**Ti2ZnCdO6 (R3): strain normal to the plane against biaxial strain in the (0001) plane**

At which biaxial strain in the (0001) plane does the strain normal to the plane of Ti2ZnCdO6 (R3) come to 0.5 %? The answer is found by calculations with PBEsol in GPAW. A deviation of up to 0.1 % is accepted. Calculations are restricted to the settings -1, -0.5, +0.5 and +1 %.

The first run is at -1 %. It gives 1.0 %.

The value so far is too high. Since a crystal that is stretched in a plane usually gets thinner across it, the next setting is taken from the side this points to. That setting is -0.5 %. It gives 0.5 %.

The result matches the target of 0.5 % within the tolerance. No further runs are needed.